## The biaxial strain in the (001) plane at which DyPtBi (half-Heusler) reaches a given mean nearest-neighbour distance

To find the biaxial strain in the (001) plane at which DyPtBi (half-Heusler) has a mean nearest-neighbour distance of 2.895 Å (within 0.001 Å), calculations were run with PET-OMat-S using UPET. Within this data set, results can only be looked up at -2.25, -1.5, -0.75 and 0 %.

The first setting tried is 0 %, and the result is 2.918 Å. So far the value is too high. It is known that stretching a crystal usually moves its atoms apart. This points to -0.75 % as the next setting, and the run there gives 2.910 Å. Drawing a straight line through the last two results puts the target near -2.16 %. The closest setting that can be used is -2.25 %, and it gives 2.895 Å. This meets the target of 2.895 Å within the tolerance. The search took three runs in total.